## On the choice of pressure for a given band gap of AlGaAsP (Pmm2)

At what pressure does AlGaAsP (Pmm2) attain a band gap of 1.01 eV, to within 0.01 eV? Calculations with PBEsol+SOC in GPAW 26.7.0 are used to answer this. The calculations were performed on structures that had been relaxed with PBEsol beforehand. Calculations are available only at the following settings: 0, 1.5, 3 and 4.5 GPa.

A first calculation is made at 0 GPa and returns 1.05 eV. The first run used the extreme setting, and the value it gave is too high. Only settings on one side of the range remain, so 3 GPa is tried next. It gives 0.97 eV. According to a linear estimate based on the last two runs, the target should be met at about 1.5 GPa. At 1.5 GPa, the nearest setting that can be used, the result is 1.01 eV. This agrees with the target of 1.01 eV within the tolerance, and the search ends after three runs.